# Search over share of P replaced by As for a target lattice parameter a of LaZn2PC (P4mm)

Target: a lattice parameter a of 4.0091 Å (tolerance 0.0040 Å) for LaZn2PC (P4mm), to be reached by adjusting the share of P replaced by As. Method PBE, code Quantum ESPRESSO. The choice of setting is restricted to 0, 25, 50, 75 and 100 %.

The search begins at 75 %, which gives 4.0288 Å. Too high. To find the direction, a second run follows at 25 %, giving 3.9930 Å. From the last two runs, a linear estimate gives roughly 47 %. The closest setting that can be used is 50 %. It yields 4.0111 Å. This is within the tolerance, and the search ends after three runs.